# Finding a given band gap among crystals of space group P4_12_12

We look for a band gap of 6.4 eV, within 0.2 eV, among 9 crystals of space group P4_12_12. Each candidate gets its own HSE06@PBE calculation in GPAW. The crystal structures were relaxed beforehand with PBE.

Already known for all candidates is the mean atomic mass, listed here:

```
candidate  mean atomic mass (u)
BaPt2Se3                    127
SiO2                         20
CO2                          15
SnF2                         52
LiGaO2                       27
BaPt2S3                     104
SeO2                         37
BaPt2Te3                    152
TeO2                         53
```

The choice is guided by earlier results. For crystals of space group P4_12_12, a higher mean atomic mass mostly means a smaller band gap. The first candidate is SeO2. Its band gap comes out at 3.4 eV. Since the result is too low, the next choice is SiO2, with a lower mean atomic mass of 20 u. The calculation gives 7.3 eV. Drawing a straight line through the last two points gives a mean atomic mass near 24 u. LiGaO2, at 27 u, is the nearest remaining choice. It yields 4.8 eV. The search ends without a match. The results so far and the search rule place the wanted mean atomic mass between 20 u and 27 u. None of the untried candidates falls in that range. The closest result was 7.3 eV, for SiO2.